This section searches 8 crystals that contain platinum for an entropy at 298 K of 35.42 J/(K·mol of atoms), within 0.30 J/(K·mol of atoms). Calculations are done individually with VASP, using PBEsol.

Values of mean nearest-neighbour distance for each candidate, from earlier calculations, are listed below.

| candidate | structure | mean nearest-neighbour distance (Å) |
|---|---|---|
| TaPtSi | Pnma | 2.46 |
| PtPb | NiAs type | 2.79 |
| VPt | Pmma | 2.65 |
| AlCuPt2 | P4/mmm | 2.64 |
| VPt | P4/mmm | 2.67 |
| LiIn2Pt | Heusler | 2.82 |
| Ti2PtW | P4/mmm | 2.70 |
| MgPtSb | half-Heusler | 2.72 |

Earlier results for crystals that contain platinum show that those with a larger mean nearest-neighbour distance mostly have a higher entropy at 298 K. This guides the choice of candidates.

First run: Ti2PtW, with an entropy at 298 K of 32.10 J/(K·mol of atoms). Since the value is below the target, PtPb is chosen next for its larger mean nearest-neighbour distance of 2.79 Å. It yields 48.19 J/(K·mol of atoms). Fitting a straight line to the last two points, the target corresponds to a mean nearest-neighbour distance near 2.72 Å. MgPtSb, at 2.72 Å, is the nearest candidate left and yields 36.32 J/(K·mol of atoms). The search terminates here, after three runs, with no crystal found. The current results, read against the search rule, indicate a mean nearest-neighbour distance between 2.70 Å and 2.72 Å for the wanted crystal. No remaining candidate has a mean nearest-neighbour distance within these limits. The closest computed value was 36.32 J/(K·mol of atoms), for MgPtSb.